This entry records the search for a crystal, among 10 films that contain palladium, with a net spin moment per atom of 2.034 μB, within 0.070 μB. The net spin moment per atom is calculated with PBE in VASP, one candidate at a time.

The following table lists the mean nearest-neighbour distance of the candidates, taken from previous calculations.

```
candidate	crystal structure	film	mean nearest-neighbour distance (Å)
Ni2Pd(100)	Immm	6.6 Å	2.48
FeCoPd(100)	I4mm	5.6 Å	2.44
NiAg2Pd(110)	Pmmm	4.6 Å	2.63
Fe3Pd(010)	Cmmm	8.4 Å	2.50
MnCo2Pd(110)	P4mm	5.8 Å	2.46
NiPdIr(0001)	–	13 Å, Pd at the surface	2.59
Fe2CoPd(110)	P4/mmm	3.9 Å	2.40
Co2Pd7(110)	–	12 Å, Co at the surface	2.59
Ni5Pd2(110)	–	9 Å, Pd at the surface	2.48
Co4Pd(010)	Immm	5.3 Å	2.43
```

In earlier results for films that contain palladium, those with a larger mean nearest-neighbour distance have, for the most part, a smaller net spin moment per atom. The selection of candidates takes this into account. The initial calculation, for Ni2Pd(100), returns 0.593 μB. Too low. The search turns to Fe2CoPd(110), whose mean nearest-neighbour distance of 2.40 Å is smaller, and finds 2.031 μB. The result is within the tolerance, and the search ends with this crystal.